### Worked solution: matching the density of LaAs (rock salt) by choice of pressure

I want the pressure at which LaAs (rock salt) has a density of 6.551 g/cm³, to within 0.020 g/cm³. To find it, I run PBEsol calculations in VASP 6.6.1. The settings available to me are 0, 1, 2, 3 and 4 GPa, and nothing in between.

The first run, at 0 GPa, gives 6.226 g/cm³. The result is too low. I know that pressure raises the density, so the next setting is 2 GPa. It gives 6.393 g/cm³. From the last two points, a straight line gives roughly 3.9 GPa. The closest setting I can use is 4 GPa, and it gives 6.548 g/cm³. This is within the tolerance, so the search ends here after three runs.